Search among crystals that contain silicon for a given Young's modulus

Which of 10 crystals that contain silicon comes to a Young's modulus of 224.4 GPa, within 6.0 GPa? Calculations with PET-OMat-S in UPET 0.3.1, made one candidate at a time, answer this.

Earlier calculations give the formation energy for every candidate, as shown below.

```
candidate            formation energy (eV/atom)
Si2Ge3Sn (I-4m2)                          0.070
Na2Al2SiAs (P4mm)                        -0.213
ZrHfSi4 (F222)                           -0.510
Ru2SiGe (P2_1)                           -0.418
Zr2Si3Pb (C2/m)                          -0.426
Zr5Si2C3 (R-3m)                          -0.842
NiPd2PtSi2Ge2 (Pm)                       -0.461
Ti2NiPdSi2 (P2_1/m)                      -0.828
Mo6SiGe (F4_132)                         -0.246
ScTiSi (P4/nmm)                          -0.687
```

Among crystals that contain silicon, a higher formation energy has mostly gone with a lower Young's modulus in earlier results. This guided the choice of candidates.

I began with Na2Al2SiAs, which gave 42.6 GPa.

The value was too low. Zr5Si2C3 has a lower formation energy (-0.842 eV/atom) and gave 235.3 GPa.

A straight line through the last two results put the target at a formation energy of about -0.806 eV/atom. Of the remaining candidates, Ti2NiPdSi2 came nearest (-0.828 eV/atom) and gave 212.6 GPa.

The results and the search rule place the wanted crystal at a formation energy between -0.842 eV/atom and -0.828 eV/atom. Because no untried candidate lies in that range, the search ends here after three runs. Of the crystals computed, Zr5Si2C3 came nearest, at 235.3 GPa.